### Search for a target Young's modulus among crystals that contain cadmium

Among 10 crystals that contain cadmium, I want the one whose Young's modulus comes to 62.53 GPa within 2.00 GPa. The Young's modulus is calculated with rVV10 in the unnamed plane-wave code, candidate by candidate.

Table of mean nearest-neighbour distance for the candidates, taken from earlier calculations:

\begin{tabular}{lr}
\hline
candidate & mean nearest-neighbour distance (Å) \\
\hline
CdI2 (P3m1) & 3.0428 \\
Cd2AsPSe6 (R3) & 2.4143 \\
SrCdPF (P4/nmm) & 2.6218 \\
CdNiCl4 (C2/m) & 2.4804 \\
CdI2 (P6\_3mc) & 3.0427 \\
Cd2SeS (P4/mmm) & 2.8259 \\
ZnCdC2N4 (P-3m1) & 1.5036 \\
CdSnO2 (Cmc2\_1) & 2.1589 \\
CdPbPF (P4/nmm) & 2.6588 \\
CdGe2I6 (P-3m1) & 3.0514 \\
\hline
\end{tabular}

My choice follows earlier results for crystals that contain cadmium, in which a larger mean nearest-neighbour distance mostly came with a lower Young's modulus. Run 1 is CdI2 (P3m1), giving 23.08 GPa. The result is too low. Next is CdSnO2, with a mean nearest-neighbour distance of 2.1589 Å, which is smaller. It gives 62.25 GPa. This crystal meets the target of 62.53 GPa, and the search is over.